At which biaxial strain in the (010) plane does the strain normal to the plane of CoNiSiGe (Pmm2) come to -1.78 %, within 0.30 %? I answered this with calculations using PBEsol in Quantum ESPRESSO. Only -2.4, -1.2, +1.2 and +2.4 % can be used as settings.

At -1.2 %, the first calculation yields 1.48 %.

At this point the result was too high. It is known that a crystal that is stretched in a plane usually gets thinner across it, so the next run used +2.4 % and gave -3.61 %.

Drawing a straight line through the two most recent results puts the target at roughly +1.1 %. The nearest setting I can use is +1.2 %. It gives -1.67 %.

The value is within the tolerance, so the search was complete after three runs.